# Search among crystals of space group I-4m2 for a given effective electron mass

Which of 10 crystals of space group I-4m2 has an effective electron mass of 0.16 mₑ, within 0.01 mₑ? Runs with AM05 in SIESTA test one candidate at a time. For each candidate, earlier calculations provide the minimum direct gap. These values are listed below.

| candidate | minimum direct gap (eV) |
|---|---|
| Mg4SbNCl2 | 0.6 |
| Al2In3N5 | 0.6 |
| MgZn4O5 | 1.2 |
| NaLiLu2O4 | 4.0 |
| Al2In3As5 | 0.4 |
| Mg4AsNCl2 | 1.3 |
| Zn4CdO5 | 0.5 |
| Mg4PNCl2 | 1.7 |
| NaLu2AgO4 | 2.3 |
| Al2In3P5 | 1.3 |

Among crystals of space group I-4m2, a larger minimum direct gap mostly goes with a larger effective electron mass, according to earlier results. We use this to choose the next candidate.

1. Start with Mg4PNCl2. The run gives 0.22 mₑ.
2. Above the target. Next candidate: MgZn4O5, with a smaller minimum direct gap of 1.2 eV. Result: 0.20 mₑ.
3. Too high. So the next candidate has a smaller minimum direct gap. This is Mg4SbNCl2, at 0.6 eV. Result: 0.17 mₑ.

It matches 0.16 mₑ within the tolerance. The search ends with this crystal.